At which strain along [001] under uniaxial stress does the product of resistivity and mean free path of ScAg (CsCl type) come to 10.68 ×10⁻¹⁶ Ω m², within 0.01 ×10⁻¹⁶ Ω m²? Calculations with PBE in VASP answer this. Results are available for 0, +1, +2 and +3 %, and nowhere in between.

At 0 %, the starting run gives 10.93 ×10⁻¹⁶ Ω m².

With the first run at an extreme setting and a result above the target, there is no room to go further out. The search continues with +1 % and obtains 10.68 ×10⁻¹⁶ Ω m². Since this lies within the tolerance of the target, no further runs are needed.